We sought the biaxial strain in the (110) plane at which the mean nearest-neighbour distance of TaVTe8 (P422) reaches 2.8626 Å to within 0.0010 Å, using PBE calculations in VASP 6.6.1. Runs are available at 0, +1.2, +2.4 and +3.6 % and at no other settings.

An initial calculation at 0 % returned 2.8441 Å. The value obtained so far was too low. Since stretching a crystal usually moves its atoms apart, the next run used +2.4 %, which gave 2.8631 Å. With this value inside the tolerance, the search was concluded.